Problem: which of 13 crystals that contain yttrium has an effective hole mass of 0.619 mₑ, within 0.060 mₑ? We calculate the effective hole mass one candidate at a time, with LDA in VASP.

We already know the minimum direct gap for every candidate from earlier calculations. They are collected in the following table.

```
candidate,structure,minimum direct gap (eV)
LaYSc2O6,Cm,3.369
YAlO3,R-3,4.742
YNiSb,half-Heusler,1.312
YAlN2,I4_1/amd,0.997
YAlGaN3,P3m1,1.349
YBiTeO2,I4mm,1.544
YScN2,P3m1,1.821
Y2CdSe4,spinel,0.387
La2YAlO6,R-3,4.318
YSc3InN5,Cm,1.225
YTaSi2O8,I-4m2,3.688
YGa2N3,P2_1/m,1.299
YAlGa2P4,Pm,1.125
```

We can use a trend found in earlier results for crystals that contain yttrium. In these crystals, the effective hole mass is mostly larger where the minimum direct gap is larger. That guides our choice. Step 1: calculate YAlN2. The result is 0.450 mₑ. This is too low. So we choose a crystal with a larger minimum direct gap: YAlGaN3, with 1.349 eV. It gives 0.582 mₑ. The tolerance is met. We have found the crystal after two runs.